### Finding the biaxial strain in the (10-10) plane at which BaAlSiH (P3m1) reaches a given band gap

The task is to find the biaxial strain in the (10-10) plane that brings the band gap of BaAlSiH (P3m1) to 0.839 eV, within 0.008 eV. Each run is a calculation with r2SCAN+D3(BJ) in GPAW. A prior relaxation with PBEsol provided the crystal structures. The choice of setting is limited. A run can be made at 0, +1, +2 and +3 % only.

The first run, at +1 %, gives 0.855 eV.

So far the value is too high. To learn which way to go, we calculate at +2 % as well. This gives 0.816 eV. The settings +1 % and +2 % are neighbours, and the target of 0.839 eV lies between their results. Neither result is within the tolerance. The closest is +1 %, with 0.855 eV. A straight line between the two results reaches the target at about +1.4 %.